## Finding a given band gap among crystals that contain germanium

The question is which of 10 crystals that contain germanium has a band gap of 0.84 eV, within 0.20 eV. The band gap is calculated with HSEsol in VASP, one candidate at a time. Structural relaxation was done separately, with PBEsol, prior to the calculations reported here.

The candidates are listed below together with their known mean atomic mass.

```
candidate,structure,mean atomic mass (u)
TiGe3O8,P3m1,32.8
Si9GeSn2,P31m,46.9
Si2GeSnSe8,P2,73.3
Zr2HfGeS8,C222,57.5
TiGeO4,I-4m2,30.7
Cd2GeSnP4,Aem2,67.5
Si4GePbN8,Pm,36.0
BaGeP2O8,C2/m,33.3
Si3GeO8,Cmmm,23.7
Co3GeSnS2,R-3m,61.8
```

Earlier results for crystals that contain germanium point to a tendency for the band gap to be smaller when the mean atomic mass is higher, and the search makes use of this. The first candidate is TiGe3O8, with a calculated band gap of 5.09 eV. The value is too high, which points to a higher mean atomic mass. The next choice, Cd2GeSnP4 at 67.5 u, yields 0.80 eV. With this the result falls inside the tolerance, which identifies the crystal that was looked for.